**Strain along [11-20] under uniaxial stress required for a target volume per atom in ZnTe (wurtzite)**

At which strain along [11-20] under uniaxial stress does the volume per atom of ZnTe (wurtzite) come to 28.694 Å³, to within 0.030 Å³? Calculations with r2SCAN in VASP are used to find out. Only the settings -2, -1, 0, +1 and +2 % can be run.

The first run, at -2 %, gives 28.309 Å³.

So far the value is too low. It is known that stretching a crystal usually gives it more volume. The next setting is therefore 0 %, which gives 28.582 Å³.

A straight line through the last two runs reaches the target at about +0.8 %. The nearest available setting is +1 %, which gives 28.709 Å³.

This meets the target of 28.694 Å³ within the tolerance, and the search stops here.